A wanted volume per atom among crystals of space group P3m1

We calculate the volume per atom of 17 crystals of space group P3m1 one after another, with r2SCAN in VASP, until one lands within 0.7 Å³ of 17.2 Å³. For every candidate, the mean atomic mass is known in advance:

| candidate | mean atomic mass (u) |
|---|---|
| Cd2Hg2SeS3 | 100 |
| Mg3HgTe2S2 | 74 |
| TiSi2C3 | 23 |
| TiNb2Mo3N6 | 50 |
| Si2GeSn | 62 |
| Si4GeSn3 | 68 |
| B3Sb2As | 58 |
| V4GeSnC4 | 44 |
| ZrHfTiO6 | 46 |
| In2PN | 69 |
| InCuAg2 | 99 |
| B2SbAs | 55 |
| AlInAsP | 62 |
| Al3Sb2As | 67 |
| Al3In3Sb2N4 | 60 |
| Ge2Pb5C3 | 122 |
| HgCdSe2 | 118 |

The choice follows a trend seen in earlier results for crystals of space group P3m1. Those with a higher mean atomic mass mostly have a larger volume per atom.

The search begins with Si2GeSn, whose volume per atom is 24.1 Å³.

Since the value is too high, we choose V4GeSnC4, whose mean atomic mass is lower at 44 u. Its result is 13.5 Å³.

By a straight line through the last two results, the target lies near a mean atomic mass of 50 u. Closest among those left is TiNb2Mo3N6 with 50 u, and it gives 10.2 Å³.

For TiNb2Mo3N6, the value moves the wrong way. The mean atomic mass alone does not settle the outcome. Since the value is too low, we choose Al3In3Sb2N4, whose mean atomic mass is higher at 60 u. Its result is 18.2 Å³.

The last two results, joined by a straight line, call for a mean atomic mass near 59 u. Among the candidates left, B3Sb2As at 58 u comes nearest and gives 16.7 Å³.

This crystal is the one the search looks for, and the search ends after five runs.